The task is to find the strain along [0001] under uniaxial stress at which MgZnO2 (R-3m) has a minimum direct gap of 2.364 eV. A result within 0.010 eV counts. We use PBEsol+D3 in SIESTA. Runs are possible at -2, -1, 0, +1 and +2 %, and at no other setting.

The first run is at 0 %. It gives 2.425 eV.
The result lies above the target. One run gives no direction, so we test +1 %. That gives 2.363 eV.
The result lies within the tolerance. The search is over after two runs.